**Finding a suitable surface energy among films with (10-10) faces**

The task was to find which of 9 films with (10-10) faces had a surface energy of 1.369 J/m², within 0.040 J/m². The surface energy was calculated with PBEsol in VASP for one candidate at a time. For each candidate, the mean nearest-neighbour distance was known from earlier calculations. The values were as follows.

| candidate | crystal structure | film | mean nearest-neighbour distance (Å) |
|---|---|---|---|
| CoNi(10-10) | R-3m | 3.5 Å | 2.35 |
| KMgSb(10-10) | P6_3mc | 4.2 Å | 2.86 |
| Li6SbAs(10-10) | R-3m | 5.2 Å | 2.49 |
| ZnSe(10-10) | P6_3mc | 3.4 Å | 2.36 |
| RhPb(10-10) | P6/mmm | 13.1 Å | 2.72 |
| CrFeSb2(10-10) | P-3m1 | 6.8 Å | 2.54 |
| Ni2P(10-10) | P-62m | 15.1 Å | 2.21 |
| In3Ag2(10-10) | P-3m1 | 12.2 Å | 2.82 |
| Mg6Te5Se(10-10) | P-3m1 | 10.7 Å | 2.72 |

Since earlier results for films with (10-10) faces mostly paired a larger mean nearest-neighbour distance with a lower surface energy, this was used to decide which candidate to try.

I started with In3Ag2(10-10), which gave 0.752 J/m². To bring the value up, a candidate with a smaller mean nearest-neighbour distance was needed. The choice was CrFeSb2(10-10), at 2.54 Å, and its result was 1.351 J/m². The result was within the tolerance, so this crystal was the one looked for.